Which of 14 crystals with the zinc-blende structure has a width of the top valence band of 3.53 eV, within 0.10 eV? To answer this, candidates are calculated one after another with PBEsol in the unnamed plane-wave code.

For each candidate, the volume per atom was already available from earlier calculations:

```
candidate	volume per atom (Å³)
CsBr	64.41
PbS	35.01
TlBr	48.84
GaP	20.11
BeS	14.15
AgI	33.54
BeTe	22.00
RbBr	55.74
CdTe	34.16
GaN	11.38
BeSe	16.86
CdSe	28.12
BaO	25.17
BP	11.54
```

Earlier results for crystals with the zinc-blende structure show that those with a larger volume per atom mostly have a smaller width of the top valence band. This was used to guide the choice of the next candidate. Starting with GaN, the calculated width of the top valence band is 3.72 eV. The value lies above the target. The next candidate, BP, has a larger volume per atom of 11.54 Å³ and gives 5.60 eV. Contrary to the rule of thumb, the result for BP is further from the target. This means the volume per atom is not all that counts, and another candidate is needed. Since the value is too high, the next candidate is PbS, with a larger volume per atom of 35.01 Å³. Its result is 2.03 eV. A straight line through the last two results suggests a volume per atom near 25.15 Å³. Of those remaining, BaO (25.17 Å³) is closest, and it gives 1.30 eV. The result of BaO goes against the rule of thumb and lies further from the target, so the volume per atom does not explain everything. The search continues. Since the value is too low, the next candidate is BeS, with a smaller volume per atom of 14.15 Å³. Its result is 3.44 eV. This is within the tolerance, and the search ended after five runs with this crystal.